Identifying one of the crystals of three elements with a specified net spin moment per atom

Target for this search: a net spin moment per atom of 0.20 μB, within 0.05 μB, among 10 crystals of three elements. The candidates are calculated one by one with PBE in SIESTA 5.4.2. All calculations start from geometries relaxed with PBEsol.

For each candidate, the density of states near the Fermi level is available from earlier work and is summarised here.

\begin{tabular}{lr}
\hline
candidate & DOS within 0.2 eV of the Fermi level (states/eV per atom) \\
\hline
CoCu2Ag2 (R3m) & 0.6 \\
Fe2CoNi (P4/mmm) & 1.2 \\
Mn2ZnAl (P4/mmm) & 0.7 \\
FeCo2Ni (P-6m2) & 1.0 \\
FePdB2 (Imma) & 0.5 \\
TaCo2Cu (P3m1) & 0.9 \\
MnCoP (P-62m) & 0.5 \\
FeCoPd2 (Heusler) & 1.5 \\
TaMnC (I-4m2) & 0.6 \\
Fe2Co3Ni3 (Pmmm) & 0.8 \\
\hline
\end{tabular}

In earlier work on crystals of three elements, crystals with a higher density of states near the Fermi level have mostly shown a larger net spin moment per atom. The next candidate is chosen with this in mind.

1. The search began with CoCu2Ag2. Its net spin moment per atom came out as 0.33 μB.
2. The result exceeds the target. The next candidate is therefore FePdB2, whose density of states near the Fermi level is lower at 0.5 states/eV per atom. Its result was 0.22 μB.

The target is reached with FePdB2, at 0.22 μB, after two runs.